The strain along [100] under uniaxial stress is adjusted until the volume per atom of NiPtSi2 (Pmn2_1) lies within 0.004 Å³ of 13.498 Å³. Each run uses PBEsol as implemented in VASP. Only the settings -1, 0, +1 and +2 % are accessible in the calculations.

Starting at +1 %, the calculation returns 13.473 Å³. The value obtained so far was too low. It is known that stretching a crystal usually gives it more volume. The next run therefore used +2 %, on the side this points to. It gave 13.500 Å³. This value is within the tolerance. The search ends after two runs.